## PbTiO3 (P4mm): biaxial strain in the (001) plane required for a target band gap

The task is to find the biaxial strain in the (001) plane that brings the band gap of PbTiO3 (P4mm) to 1.647 eV, within 0.004 eV, with PBEsol calculations in GPAW 26.7.0. Runs could be performed at -3.6, -2.4, -1.2 and 0 % and at no other settings.

The search starts at -1.2 %, which gives 1.591 eV. This is too low, and a single run does not show which way to go, so a second run is made at -2.4 %. It gives 1.624 eV.

A straight line through the last two runs reaches the target at about -3.2 %. The nearest available setting, -3.6 %, gives 1.647 eV. This lies within the tolerance, and the search ends after three runs.

The runs described above are listed below in the order in which they were made.

```
strain (%),band gap (eV)
-1.2,1.591
-2.4,1.624
-3.6,1.647
```